This study searches 11 crystals of space group I4/mmm that contain oxygen for an effective hole mass of 0.387 mₑ within 0.050 mₑ. Each candidate is evaluated in turn with r2SCAN as implemented in VASP 6.6.1.

The table below gives the band gap of each candidate, taken from previous calculations.

```
candidate    band gap (eV)
Gd2TeO2              1.430
Ca2GeO4              3.922
SrTa2Bi2O9           2.667
Ti2Pb3O7             1.848
Ba3Ga2O6             1.344
K2La2Si3O10          3.304
SrLi2Ta2O7           2.663
BaLi2Ta2O7           2.679
Sr3Ti2O7             2.358
CaLi2Ta2O7           2.631
Ba2Sr2P2O            0.929
```

For crystals of space group I4/mmm that contain oxygen, earlier data suggest that the effective hole mass is mostly larger where the band gap is larger, which is used to direct the search.

1. Ca2GeO4 is calculated first and gives 1.284 mₑ.
2. As this exceeds the target, a crystal with a smaller band gap is chosen next: Sr3Ti2O7, with 2.358 eV, which gives 1.402 mₑ.
3. The calculation for Sr3Ti2O7 runs against the rule of thumb, moving away from the target, so the band gap cannot be the only guide. We continue with the remaining candidates. With the value too high, a smaller band gap is sought, and Ba2Sr2P2O (0.929 eV) is selected. It returns 0.355 mₑ.

The target is reproduced within the tolerance, and this crystal is accordingly selected.